## Finding the share of Ti replaced by Sc that gives Ti (hcp) a chosen bulk modulus

At which share of Ti replaced by Sc does the bulk modulus of Ti (hcp) reach 63 GPa, within 2 GPa? We answer this with calculations using PBEsol in VASP 6.6.1. For this question, the set of allowed settings is fixed: 0, 50, 87.5 and 100 %.

The first run, at 0 %, gives 119 GPa. The result of the first run, made at the edge of the range of settings, was above the target. This leaves settings on one side only. Of these, 87.5 % is run next, with the result 62 GPa. The value is close enough to the target of 63 GPa, so no further run is needed. An interpolation between the runs places exactly 63 GPa at about 86.0 %.